This search identifies, among 12 films with (10-10) faces, a crystal whose ionisation energy equals 7.4 eV within 0.2 eV, calculating one candidate at a time (PBEsol, the unnamed code).

The band gap of each candidate is known from earlier calculations, as listed below.

| candidate | crystal structure | film | band gap (eV) |
|---|---|---|---|
| MgCd5SeS5(10-10) | P31m | 12.4 Å | 1.79 |
| CdS(10-10) | wurtzite | 3.6 Å | 1.98 |
| InAs(10-10) | wurtzite | 7.5 Å | 0.81 |
| Al3In3SbAs3P2(10-10) | P31m | 12.4 Å | 1.08 |
| SiO2(10-10) | – | 7 Å, O at the surface | 2.11 |
| MgZnO2(10-10) | R-3m | 3.5 Å | 1.49 |
| Zn2CdSe3(10-10) | P6_3mc | 10.6 Å | 1.32 |
| AcN(10-10) | wurtzite | 7.3 Å | 0.18 |
| Zn6As3BrCl2(10-10) | P31m | 18.5 Å | 0.22 |
| ZnSnF6(10-10) | R-3 | 6.0 Å | 2.51 |
| BaNaP(10-10) | P-62m | 13.6 Å | 0.62 |
| AlGa3In2N6(10-10) | P31m | 9.9 Å | 1.22 |

The choice is guided by earlier results for films with (10-10) faces: those with a larger band gap mostly have a higher ionisation energy. We start with Zn6As3BrCl2(10-10), whose ionisation energy comes out as 4.7 eV. The result falls short of the target. Next is Zn2CdSe3(10-10), with a larger band gap of 1.32 eV, which yields 5.6 eV. Since the value lies below the target, we turn to SiO2(10-10), whose band gap is larger at 2.11 eV. It gives 7.4 eV. This is the crystal sought, found after three runs.